### Identification of a crystal with a specified elastic constant C33 among crystals that contain copper

For 8 crystals that contain copper, the task is to find one whose elastic constant C33 equals 252.50 GPa within 10.00 GPa, by calculating the elastic constant C33 of single candidates in SevenNet with SevenNet-0+D3(BJ). The mean nearest-neighbour distance of each candidate is known from earlier calculations and is listed below.

| candidate | mean nearest-neighbour distance (Å) |
|---|---|
| AlInCu2O4 (P-3m1) | 1.91 |
| GaInCu2O4 (P-3m1) | 1.91 |
| ZrCuTeO6 (P4_2nm) | 1.98 |
| ScGaCu2O4 (P-3m1) | 1.90 |
| TaCuO3 (R-3c) | 1.99 |
| NbCuO3 (R-3c) | 1.99 |
| AlGaCu2O4 (P-3m1) | 1.89 |
| CuAgCl2 (P-4m2) | 2.38 |

For crystals that contain copper, earlier results indicate that the elastic constant C33 is mostly lower where the mean nearest-neighbour distance is larger. The candidates are chosen on this basis.

1. The search begins with CuAgCl2, giving 66.23 GPa.
2. Being below the target, the result points to a smaller mean nearest-neighbour distance. For TaCuO3 (mean nearest-neighbour distance 1.99 Å), the calculation gave 251.60 GPa.

This is within the tolerance of the target, so this crystal is the one sought, and the search was ended after two runs.